This search aims to find the pressure at which ScAlO3 (R3c) attains a density of 4.35 g/cm³, to within 0.01 g/cm³, using LDA calculations in CP2K 2026.2. Runs were possible at 0, 2, 4 and 6 GPa and at no other settings, which limits the question to these points.

We begin at 0 GPa, which yields 4.22 g/cm³.

The value so far was too low. Because pressure raises the density, the next run used 2 GPa, which gave 4.27 g/cm³.

The straight line through the two latest points crosses the target at about 5.2 GPa, and the nearest available setting, 6 GPa, yields 4.35 g/cm³.

That is close enough to the target of 4.35 g/cm³, and the search is complete after three runs.